# Finding the biaxial strain in the (0001) plane at which Sc3Al2N5 (R-3m) reaches a given minimum direct gap

The task is to determine at which biaxial strain in the (0001) plane the minimum direct gap of Sc3Al2N5 (R-3m) comes to 1.053 eV within 0.020 eV. Each run is a revTPSS calculation in VASP 6.6.1. Before these calculations, the structures were relaxed with PBEsol, a different method. In this exercise the calculations can be carried out only at the settings -4.5, -3, -1.5 and 0 %, so the answer must be chosen from among these values.

We begin at 0 % and obtain 1.535 eV. The first run sat at the very edge of the available settings, and its value came out too high. That leaves only one direction in which to move, so the next run uses -1.5 %. The result is 1.395 eV. Drawing a straight line through the last two results, we expect the target near -5.2 %. We therefore run at -4.5 %, the closest setting available, and obtain 1.064 eV. The result is within the tolerance of the target, so we stop here, having made three runs.